## Finding the right share of Al replaced by Ga for a chosen band gap in Al2InSbAs2 (Imm2)

At which share of Al replaced by Ga does the band gap of Al2InSbAs2 (Imm2) reach 0.88 eV, within 0.03 eV? Calculations with r2SCAN in VASP 6.6.1 can answer this. Runs were possible at a fixed set of settings only. These were 0, 25, 50 and 75 %.

At 25 %, the calculation gives 0.72 eV. This falls short of the target. A single run cannot show the trend, so we test 50 %. It gives 0.52 eV.

Draw a straight line through the last two points. It reaches the target near 5 %. At 0 %, the nearest option, the result is 0.89 eV. That is within the tolerance, and the search ends.